# Matching a target Young's modulus within crystals that contain aluminium

Which of 14 crystals that contain aluminium has a Young's modulus of 76 GPa, within 7 GPa? Young's modulus is calculated one candidate at a time with PET-OMat-S in UPET. Each candidate already has a calculated volume per atom, listed below.

```
candidate,structure,volume per atom (Å³)
MnAl4HgSe8,F-43m,23.07
AlRu2Mo3,P4/mmm,14.94
Al8Pt3Ru5,Pm-3m,13.74
ScAl5N6,R3,11.20
AlNiCuIr,Pmmm,12.63
TiTaAlRu,Pmmm,15.60
AlBSb2,R3m,24.16
Al6CoNiRu,P-3m1,15.74
Al3Ni2Ru,Cmmm,12.56
Sc5Al2InN8,I-4m2,13.74
Al2FeCo3,P-3m1,11.57
Al6Sb5P,Pmm2,28.42
Nb2AlC,P6_3/mmc,14.82
Al2Cu2SeS3,C2,19.49
```

The choice is guided by earlier results for crystals that contain aluminium: where the volume per atom is larger, the Young's modulus is mostly lower.

Run 1 is Al3Ni2Ru, with Young's modulus at 208 GPa.

To bring the result down, MnAl4HgSe8 was tried, having a larger volume per atom of 23.07 Å³. It gives 70 GPa.

This is the crystal sought, found after two runs.